# Finding a crystal with the wanted minimum direct gap among crystals that contain aluminium

The question: which of 13 crystals that contain aluminium has a minimum direct gap of 0.96 eV, within 0.10 eV? We calculate the minimum direct gap with rev-vdW-DF2 in CP2K, one candidate at a time. Earlier calculations give us the mean nearest-neighbour distance of every candidate, listed below.

| candidate | structure | mean nearest-neighbour distance (Å) |
|---|---|---|
| AlPS4 | P-42c | 2.113 |
| Ga3AlAs4 | I-42m | 2.485 |
| Al2O3 | R-3c | 1.867 |
| YAl2N3 | Immm | 2.079 |
| Al2CdS4 | I-4 | 2.314 |
| AlInP2 | R3m | 2.425 |
| SrAlGaS4 | P4/nbm | 2.401 |
| AlGaO3 | R3c | 1.898 |
| AlB3N4 | P-43m | 1.645 |
| AlGa2N3 | P-3m1 | 2.091 |
| InAlSb2 | P-4m2 | 2.748 |
| Sc2Al2GaN5 | C2/m | 2.078 |
| Al2TeSe | R3m | 2.574 |

Earlier results for crystals that contain aluminium show that those with a larger mean nearest-neighbour distance mostly have a smaller minimum direct gap. We use this to guide the choice.

First up is SrAlGaS4, with a minimum direct gap of 2.66 eV. Too high, so we move to a larger mean nearest-neighbour distance and try InAlSb2 (2.748 Å), which gives 0.25 eV. Drawing a straight line through the two latest results, we expect the target near a mean nearest-neighbour distance of 2.646 Å. We take Al2TeSe (2.574 Å) and get 1.10 eV. Let's close this search. Our rule and the runs so far tell us the right crystal should sit between 2.574 Å and 2.748 Å in mean nearest-neighbour distance. There is no remaining candidate in that interval. Of everything we computed, Al2TeSe came closest, with 1.10 eV.